**Search among crystals of three elements for a prescribed shear modulus**

Among 13 crystals of three elements, a crystal with a shear modulus of 77 GPa, within 3 GPa, was sought. The shear modulus was calculated for one candidate at a time with MACE-MPA-0 in MACE 0.3.16. The candidates and their mean nearest-neighbour distances, as obtained in earlier calculations, are as follows.

<table>
<tr><th>candidate</th><th>structure</th><th>mean nearest-neighbour distance (Å)</th></tr>
<tr><td>ZrTi3Si4</td><td>Pm</td><td>2.50</td></tr>
<tr><td>NbMnN</td><td>I-4m2</td><td>2.09</td></tr>
<tr><td>ZrWTe8</td><td>P422</td><td>2.86</td></tr>
<tr><td>WMo2O9</td><td>Cmmm</td><td>1.93</td></tr>
<tr><td>CoNiB2</td><td>Pmn2_1</td><td>1.96</td></tr>
<tr><td>LiCuSi2</td><td>Cmcm</td><td>2.46</td></tr>
<tr><td>TaSbO5</td><td>Amm2</td><td>1.95</td></tr>
<tr><td>Si3Ge3Sn2</td><td>Cm</td><td>2.45</td></tr>
<tr><td>FePdB</td><td>Cm</td><td>2.15</td></tr>
<tr><td>MnFe2Ni</td><td>P2/m</td><td>2.52</td></tr>
<tr><td>CdPdO2</td><td>Pmna</td><td>2.09</td></tr>
<tr><td>Mg2AgAu</td><td>Heusler</td><td>2.87</td></tr>
<tr><td>MnCoPt6</td><td>Pmm2</td><td>2.72</td></tr>
</table>

Within crystals of three elements, earlier results link a larger mean nearest-neighbour distance to a lower shear modulus in most cases. The candidates were chosen on this basis.

For MnCoPt6, the first candidate, the calculated shear modulus is 60 GPa. Since the value falls short of the target, MnFe2Ni was taken next because of its smaller mean nearest-neighbour distance of 2.52 Å. The result is 73 GPa. A straight line through the last two points reaches the target at a mean nearest-neighbour distance of about 2.46 Å. Among the candidates not yet calculated, LiCuSi2 (2.46 Å) is closest and yields 25 GPa. Against the rule of thumb, LiCuSi2 lies further from the target. Other factors than the mean nearest-neighbour distance evidently matter. The search continues. To raise the result, a candidate with a smaller mean nearest-neighbour distance was selected: WMo2O9, with 1.93 Å. It gives 91 GPa. The value lies above the target. NbMnN, whose mean nearest-neighbour distance is larger at 2.09 Å, was calculated next and gives 78 GPa. This crystal is the one sought, and the search ends after five runs.